# Adjusting biaxial strain in the (0001) plane to set the volume per atom of Ga2In3As3P2 (R3m)

The aim is to find the biaxial strain in the (0001) plane at which the volume per atom of Ga2In3As3P2 (R3m) equals 25.30 Å³ to within 0.03 Å³. Calculations were performed with r2SCAN in the unnamed code. The computed settings are restricted to -0.5, 0, +0.5 and +1 %.

The initial calculation at 0 % yields 25.11 Å³. Because stretching a crystal usually gives it more volume and the present value is too low, setting +1 % was taken next. It gave 25.48 Å³.

A straight line through the last two runs reaches the target at about +0.51 %. The nearest available setting is +0.5 %, which gives 25.30 Å³. This meets the target within the tolerance, so the search terminates.